# Data on WO3 (Pbcn): density versus pressure

This section follows a search for the pressure that brings the density of WO3 (Pbcn) to 7.925 g/cm³, with a tolerance of 0.050 g/cm³, based on r2SCAN runs in the unnamed plane-wave code. Runs are available at 0, 4, 8 and 12 GPa and at no other settings, which means the setting in question can only be one of these.

The initial run is made at 0 GPa and gives 7.146 g/cm³. It is known that pressure raises the density. With the current value too low, this pointed the search toward 8 GPa, and the run there gave 7.929 g/cm³. This satisfies the tolerance, and the search is complete.